Calculations with OFR2 in VASP serve to find the biaxial strain in the (001) plane that brings the strain normal to the plane of CdSiP2 (I-42d) to -1.928 %, to within 0.200 %. Calculations are available only at -1.5, -0.75, +0.75 and +1.5 %, so the answer must be chosen from these settings.

A first calculation at -1.5 % yields 1.830 %. It is known that a crystal that is stretched in a plane usually gets thinner across it. The present value is too high, so the search moves to -0.75 % and obtains 0.924 %. A linear estimate from the last two results puts the target at about +1.61 %, so the run is made at +1.5 %, the closest setting available, and gives -1.916 %. This meets the target of -1.928 % within the tolerance, and no further runs are needed.